Searching crystals of space group Pm that contain nitrogen for a target maximum zone-centre phonon frequency without LO shift

I searched 10 crystals of space group Pm that contain nitrogen for a maximum zone-centre phonon frequency without LO shift of 461 cm⁻¹, allowing 20 cm⁻¹ either way, calculating one candidate at a time with PBE in VASP. Each candidate's volume per atom is known from earlier calculations and is given in the following table.

```
candidate   volume per atom (Å³)
Si3GeSn2N8                12.751
Al7BN8                    10.049
GaIn3As3N                 24.234
GaAlN2                    11.193
Al7InN8                   11.245
Al3BP2N2                  13.298
Ga3AlN4                   11.477
Si5GeN8                   10.944
ScAl2GaN4                 11.880
In4As2PN                  24.905
```

Among crystals of space group Pm that contain nitrogen, the earlier calculations mostly pair a larger volume per atom with a lower maximum zone-centre phonon frequency without LO shift. I applied this rule only to crystals of space group Pm that contain nitrogen when choosing the next candidate.

For the first candidate, Al7InN8, I obtained 804 cm⁻¹. Since the result was too high, the next candidate needed a larger volume per atom. I chose GaIn3As3N, with 24.234 Å³, and got 458 cm⁻¹. Since this result is within the tolerance, I stopped here. This is the crystal the search was for.